We want the lattice parameter a of ZrTaNb2N4 (R-3m) to be 3.113 Å, within 0.002 Å. The question is which pressure gives this. Calculations with PBEsol in Quantum ESPRESSO answer it. Only the following settings can be computed: 0, 4, 8 and 12 GPa.

The first setting is 0 GPa. The value there is 3.126 Å. The value so far is too high. We know that pressure usually shortens the lattice parameters. So the next setting is 8 GPa, on the side this points to. It gives 3.101 Å. Fit a straight line to the last two points. The target falls at about 4.2 GPa. So the next run is at 4 GPa. It gives 3.113 Å. The target of 3.113 Å is reached within the tolerance. The search ends after three runs.